# Identification of a crystal with a specified band gap among sheets that contain bismuth

The band gap of 11 sheets that contain bismuth is computed candidate by candidate at the rVV10 level in the unnamed plane-wave code until a value of 0.44 eV within 0.02 eV is obtained.

For each candidate, the mean nearest-neighbour distance obtained in earlier calculations is summarised in the table below.

| candidate | form | mean nearest-neighbour distance (Å) |
|---|---|---|
| Bi2Te3 | 3 layers | 3.15 |
| Bi5Sb3Se6S6 | single layer | 2.71 |
| In2Bi2Sb2Te9 | 2 layers | 3.04 |
| BiSb5Te6Se3 | 2 layers | 3.04 |
| SnBiSbS4 | single layer | 2.81 |
| GeSnBi4Te8 | 2 layers | 3.10 |
| InBiI2Br4 | single layer | 2.83 |
| ScBiSb2Te6 | 2 layers | 3.00 |
| SnBiSbTe4 | parallel, Te over a deeper Te | 3.14 |
| BiSbTeSe2 | parallel, Se over Bi | 2.96 |
| SiBiTe3 | 3 layers | 2.65 |

For sheets that contain bismuth, it is known from earlier results that the band gap is mostly smaller where the mean nearest-neighbour distance is larger. This relation is applied when candidates are chosen.

The first candidate, BiSb5Te6Se3, yields a band gap of 0.38 eV. The value falls short of the target, so a candidate with a smaller mean nearest-neighbour distance is chosen. For ScBiSb2Te6 (3.00 Å), 0.45 eV is obtained. With this value, the target of 0.44 eV is reached, and this crystal was taken as the answer after two runs.